Finding a crystal with the required ionisation energy among films with (11-20) faces

Task: among 15 films with (11-20) faces, identify one whose ionisation energy is 4.36 eV to within 0.10 eV. The ionisation energy is obtained with revPBE calculations in SIESTA 5.4.2, one crystal at a time. Structural relaxation had been carried out beforehand with PBE.

The candidates and their band gaps, as found in earlier calculations, are given in the table.

| candidate | crystal structure | film | band gap (eV) |
|---|---|---|---|
| BaCd2BiSb(11-20) | P3m1 | 9.9 Å | 0.6 |
| NaNbO2(11-20) | P6_3/mmc | 7.4 Å | 0.2 |
| Li2TaNbO6(11-20) | R-3 | 7.8 Å | 2.7 |
| ScAlMgO4(11-20) | R3m | 8.2 Å | 3.8 |
| LiTaO3(11-20) | R3c | 10.4 Å | 3.5 |
| Al3GaPN3(11-20) | P3m1 | 8.3 Å | 0.8 |
| Ga3Sb2As(11-20) | P3m1 | 8.6 Å | 0.8 |
| YScInN3(11-20) | P3m1 | 10.1 Å | 1.1 |
| Li2WGeO6(11-20) | R-3 | 7.6 Å | 1.9 |
| AlGaIn2Sb4(11-20) | R3m | 4.6 Å | 1.3 |
| CsRbI2(11-20) | R-3m | 13.5 Å | 3.7 |
| LaLuO3(11-20) | P3m1 | 3.8 Å | 3.4 |
| BaCaGa4P4(11-20) | P-3m1 | 3.9 Å | 0.8 |
| B2PN(11-20) | R3m | 5.8 Å | 1.2 |
| AlGa2Sb2As(11-20) | P3m1 | 4.3 Å | 1.5 |

Earlier results for films with (11-20) faces show that those with a larger band gap mostly have a higher ionisation energy. This guides the choice.

Candidate 1 is BaCd2BiSb(11-20), with an ionisation energy of 3.39 eV.

Too low. We therefore take AlGa2Sb2As(11-20), whose band gap is larger (1.5 eV), and obtain 4.86 eV.

Linearly, the target corresponds to a band gap of about 1.2 eV. Among the remaining crystals, B2PN(11-20), with 1.2 eV, is nearest. It gives 5.28 eV.

Contrary to the rule of thumb, B2PN(11-20) took the result further from the target. The band gap alone does not decide the matter, and we go on. Since the value exceeds the target, we choose a smaller band gap: Al3GaPN3(11-20) (0.8 eV), which gives 4.39 eV.

That is close enough to the target, so this crystal is the answer.